At what volume per atom does the pressure of InP (rock salt) reach 1.8 GPa, to within 0.2 GPa? We answer this with calculations using RPBE in VASP 6.6.1. The settings at which a run can be made are 21.227, 21.325, 21.702, 21.76, 22.684 and 23.271 Å³, and none besides.

At 23.271 Å³ the calculation gives -3.8 GPa. Our value is too low at this stage. Since a smaller volume means a higher pressure, the next setting to try is 22.684 Å³, and it gives -2.6 GPa. Not far enough yet, although the direction is right. A run further on, at 21.76 Å³, returns -0.1 GPa. Drawing a straight line through the two most recent results, we expect the target near 21.058 Å³. We therefore run at 21.227 Å³, the closest setting to hand, and obtain 1.8 GPa. This meets the target of 1.8 GPa within the tolerance, and the search ends after four runs.